Biaxial strain in the (10-10) plane as a handle on the mean nearest-neighbour distance of NbN (NiAs type)

At which biaxial strain in the (10-10) plane does the mean nearest-neighbour distance of NbN (NiAs type) reach 2.158 Å, to within 0.002 Å? We answer this with PBEsol calculations in SIESTA 5.4.2. We can run the calculations at -3, -2, -1 and 0 %, and at no other settings.

Our first run is at 0 %. It yields 2.197 Å.

Because stretching a crystal usually moves its atoms apart, a value that is too high calls for -2 % next. This run gives 2.170 Å.

A linear estimate from the last two runs puts the target near -2.9 %. We run at -3 %, the closest setting available, and get 2.157 Å.

This is within the tolerance, so the search ends here.